Question: at which biaxial strain in the (0001) plane does the mean nearest-neighbour distance of AlGaO3 (R3m) reach 1.8487 Å, within 0.0010 Å? Calculations with PBE+D3(BJ) in Quantum ESPRESSO 7.5 answer it. The calculations can be done at -1, -0.5, 0, +0.5 and +1 % and at no other setting.

At 0 %, the first run gives 1.8591 Å. Because stretching a crystal usually moves its atoms apart and the current value is too high, the next setting to try is −0.5 %. This yields 1.8539 Å. The last two runs define a straight line. It hits the target near −1.00 %. The run at −1 %, the nearest setting, gives 1.8490 Å. The target was 1.8487 Å. This result is within the tolerance, so the search ends.